For BPO4 (I-4), the lattice thermal conductivity at 300 K should come to 45.12 W/(m K), within 0.50 W/(m K). Calculations with PBEsol in VASP determine the biaxial strain in the (100) plane needed. Calculations are available only at the following settings: -1.5, 0, +1.5 and +3 %.

A first calculation at +3 % yields 37.30 W/(m K).

Starting at an extreme setting gave a value below the target. The remaining candidates therefore all lie on one side, and +1.5 % is tried next. The result is 41.43 W/(m K).

The last two runs, joined by a straight line, point to about +0.2 %. The run at 0 %, the nearest setting, gives 45.45 W/(m K).

Here the result meets the tolerance, and the search ends.